The task for AuPdPb4 (I422) is to find the biaxial strain in the (001) plane that brings its strain normal to the plane to 1.57 %, within 0.30 %, using r2SCAN calculations in VASP 6.6.1. Only -2.4, -1.2, +1.2 and +2.4 % are available as settings for the runs.

First run at +1.2 %: -1.44 %. Result too low at this point. It is known that a crystal that is stretched in a plane usually gets thinner across it. Following that, -2.4 % was tried and gave 3.54 %. Fitting a straight line to the last pair of runs points to about -1.0 %. At -1.2 %, the nearest setting on offer, the result is 1.61 %. Close enough to 1.57 %. Done after three runs.